For LiBr (wurtzite), the thickness of a film with (10-10) faces is to be found at which the minimum direct gap equals 5.370 eV within 0.030 eV. Runs are made with PBEsol in VASP 6.6.1. Runs are limited to the following settings: 3.6, 7.2, 10.7 and 14.3 Å.

The search is begun at 7.2 Å, where 5.021 eV is found. This is too low. Since one run does not show which direction to take, a second run is made at 10.7 Å, giving 4.904 eV. The last step went in the wrong direction, so 3.6 Å, on the other side, is tried next. It gives 5.364 eV. Agreement with the target within the tolerance is reached, and the search is closed, three runs having been made.